Which of 9 point defects in crystals that contain antimony has a defect formation energy of 2.5 eV, within 0.1 eV, was determined by calculating the defect formation energy of the candidates one by one with r2SCAN in GPAW 26.7.0.

For each candidate, the outward shift of the neighbours obtained in earlier calculations is summarized in the table below.

| candidate | crystal structure | defect | mean outward shift of neighbours (Å) |
|---|---|---|---|
| Al3SbAsP | P3m1 | As vacancy, cell of 23 atoms | -0.15 |
| AlIn2SbP2 | P-3m1 | Al vacancy, cell of 23 atoms | 0.12 |
| AlGa2Sb3 | Pm | Sb vacancy (site 4 of 6), cell of 23 atoms | -0.18 |
| Al3GaSbAs3 | R3m | As-on-Al antisite, cell of 32 atoms | 0.12 |
| LuScNi2Sb2 | R3m | Lu vacancy, cell of 23 atoms | -0.02 |
| NaSbTe2 | R-3m | Te-on-Na antisite, cell of 28 atoms | -0.05 |
| NbFeSb | half-Heusler | Sb-on-Nb antisite, cell of 24 atoms | 0.02 |
| B12BiSb2As3P6 | Pm | B vacancy (site 7 of 9), cell of 23 atoms | -0.02 |
| AlGa2Sb2As | P3m1 | Sb vacancy (next to 3 Al and 1 Ga), cell of 23 atoms | -0.18 |

Candidates were selected with the help of earlier results for point defects in crystals that contain antimony, which show that a larger outward shift of the neighbours mostly coincides with a lower defect formation energy.

A value of 2.3 eV was obtained for the first candidate, the As-on-Al antisite in Al3GaSbAs3.

Since the value fell short of the target, the Sb-on-Nb antisite in NbFeSb, with a smaller outward shift of the neighbours of 0.02 Å, was calculated next, yielding 1.9 eV.

The value for the Sb-on-Nb antisite in NbFeSb runs against the assumed trend and lies further from the target, which shows that more than the outward shift of the neighbours is involved. Further candidates were considered. A crystal with a smaller outward shift of the neighbours was required, since the result was too low. For the Te-on-Na antisite in NaSbTe2, with -0.05 Å, the calculation yielded 2.5 eV.

With this value, the crystal sought was found, and no further candidates were examined.